## Finding the pressure that gives La3Mn3Al2C2 (P-4m2) a chosen mean nearest-neighbour distance

For La3Mn3Al2C2 (P-4m2) I look for the pressure at which the mean nearest-neighbour distance comes to 2.29 Å, within 0.01 Å, using PBEsol calculations in VASP 6.6.1. The runs I have available cover 0, 4, 8 and 12 GPa and nothing in between.

My first calculation is at 0 GPa. It gives 2.34 Å. I have a value that is too high. Because pressure usually brings the atoms closer together, the next setting to try is 8 GPa, and it yields 2.27 Å. The linear estimate from the last two runs is about 5.7 GPa. The nearest setting I can use is 4 GPa, and there I obtain 2.30 Å. The result lies within the tolerance of the target, so I am done after three runs.